Searching crystals that contain aluminium for a target Young's modulus

The task: find one of 13 crystals that contain aluminium whose Young's modulus is 369.5 GPa, within 10.0 GPa. We calculate candidates one by one with PBE in VASP. Earlier work gives us the formation energy for all candidates. The table collects them.

| candidate | structure | formation energy (eV/atom) |
|---|---|---|
| Al4Sb2AsP | Cm | -0.3222 |
| Sc3AlN | Pm-3m | -1.0836 |
| Al5P4N | Imm2 | -0.6542 |
| AlInAs2 | R3m | -0.3378 |
| Al2O3 | R-3c | -3.0206 |
| Al5AuS8 | F-43m | -0.9168 |
| Al2AsP | P-4m2 | -0.5520 |
| Al3Sb2As | I-4m2 | -0.2402 |
| Al2SbAs | Pmn2_1 | -0.3038 |
| TaAl12 | Im-3 | -0.0621 |
| Al3In3SbAs3P2 | P31m | -0.3093 |
| AlCuSeS | R3m | -0.6561 |
| YSc2AlN4 | Cmmm | -1.5620 |

For crystals that contain aluminium, earlier results link the two properties: when the formation energy is higher, the Young's modulus is mostly lower. We choose candidates with this in mind. The first candidate is Al3In3SbAs3P2. Its Young's modulus comes out as 79.2 GPa. Below the target. Next comes Al2O3, with a lower formation energy of -3.0206 eV/atom. It gives 363.2 GPa. That matches the target of 369.5 GPa, and we stop here after two runs.